It was to be determined at which biaxial strain in the (001) plane the density of Mg2Sn (antifluorite) comes to 3.57 g/cm³ within 0.01 g/cm³. Calculations were performed with the unnamed plane-wave code at the PBEsol level. For this search, computations are limited to the settings -1, 0, +1 and +2 %.

The first run, at 0 %, gave 3.62 g/cm³.

So far the result is too high. It is known that stretching a crystal usually lowers its density. Accordingly, +1 % is chosen as the next setting, and 3.58 g/cm³ is obtained. The tolerance is met, and the search is concluded with two runs in total.